## Uniaxial strain along x needed for ZnGeP2 (chalcopyrite) to reach a target pressure

At which uniaxial strain along x does the pressure of ZnGeP2 (chalcopyrite) come to -2.03 GPa, within 0.08 GPa? PBE calculations in the unnamed code were used to find out. The available runs covered +0.75, +1.5, +2.25 and +3 %, and nothing in between or beyond.

Run one was done at +0.75 % and gave -0.54 GPa. It was known that stretching a crystal lowers the pressure in it. As the current value was too high, the search moved to +1.5 %, which gave -1.07 GPa. By linear estimate from the two latest runs, the target lay near +2.86 %. The next run used +3 % and gave -2.05 GPa. The tolerance was met, and the search ended here.